At which share of Ge replaced by Si does the band gap of GePbCl6 (P312) reach 1.98 eV, within 0.03 eV? We answer this with LDA calculations in SIESTA 5.4.2. All structures had been relaxed with PBE+D3(BJ) prior to these calculations. No setting other than 0, 33.3, 66.7 and 100 % can be sampled.

The search begins at 66.7 %, with a result of 2.06 eV. This is too high, and one run does not show which direction lowers it. A second run at 100 % gives 3.36 eV. The last step went the wrong way, so 33.3 %, on the other side, is next. It gives 1.98 eV. This lies within the tolerance, and the search ends after three runs.